Finding the strain along [1-100] under uniaxial stress that gives SiC (P6_3mc) a chosen maximum zone-centre phonon frequency without LO shift

The task is to find the strain along [1-100] under uniaxial stress at which SiC (P6_3mc) has a maximum zone-centre phonon frequency without LO shift of 790.9 cm⁻¹, within 0.5 cm⁻¹. The calculations are carried out with non-SCC DFTB in DFTB+. The set of available settings is limited to 0, +0.8, +1.6 and +2.4 %.

The first calculation is made at 0 % and gives 800.3 cm⁻¹. At the extreme setting the value is too high. With no setting further out to try, the search has to continue on the opposite side, and +0.8 % is the next candidate. Its result is 794.8 cm⁻¹.

A straight line through the last two runs reaches the target at about +1.37 %. The nearest available setting is +1.6 %, which gives 791.0 cm⁻¹. As this falls within the tolerance, we stop the search, having made three runs in total.